Consider ZrS2 (CdI2 type). Calculations with HSE06@PBE in GPAW 26.7.0 are used to find the number of layers at which its ionisation energy equals 6.911 eV, to within 0.004 eV. The calculations were done on structures relaxed beforehand with a separate method, PBE+D3(BJ). The setting cannot be varied freely here, because results can be obtained at 1, 2, 3 and 5 layers and at no other values.

A first calculation at 1 layer yields 6.944 eV.

With the first setting taken from one end of the range, the value it gives is too high, and so the search can only continue in one direction. Moving on to 3 layers, we obtain 6.908 eV. At 3 layers we obtain 6.908 eV, within the tolerance of the target, and the search is complete after two runs.